Locating a target band gap among crystals that contain nitrogen

Among 11 crystals that contain nitrogen, one with a band gap of 0.45 eV, within 0.10 eV, is sought. The band gap is calculated for one candidate after another with AM05 in VASP. Each candidate is listed below with its mean atomic mass, known in advance.

```json
[
  {"candidate": "Y3GaN4", "structure": "P-43m", "mean atomic mass (u)": 49.1},
  {"candidate": "GaAlN2", "structure": "I-42d", "mean atomic mass (u)": 31.2},
  {"candidate": "AlGa4N5", "structure": "I-4m2", "mean atomic mass (u)": 37.6},
  {"candidate": "Zr2NbN3", "structure": "P-3m1", "mean atomic mass (u)": 52.9},
  {"candidate": "AlN", "structure": "rock salt", "mean atomic mass (u)": 20.5},
  {"candidate": "ZrWN2", "structure": "Imm2", "mean atomic mass (u)": 75.8},
  {"candidate": "In2Co6CN", "structure": "Fm-3m", "mean atomic mass (u)": 60.9},
  {"candidate": "MgMoN2", "structure": "P6_3/mmc", "mean atomic mass (u)": 37.1},
  {"candidate": "TaVCN", "structure": "R3m", "mean atomic mass (u)": 64.5},
  {"candidate": "Zr4CN3", "structure": "I4/mmm", "mean atomic mass (u)": 52.4},
  {"candidate": "AlGa2N3", "structure": "P3m1", "mean atomic mass (u)": 34.7}
]
```

Earlier results for crystals that contain nitrogen indicate that a higher mean atomic mass mostly comes with a smaller band gap, and the candidates are chosen with this in mind. For Zr4CN3, taken first, the band gap is found to be 0.00 eV. Too low a value is obtained, so the search moves to a lower mean atomic mass. For Y3GaN4, with 49.1 u, the result is 0.41 eV. With this result, the search is concluded. This crystal meets the target.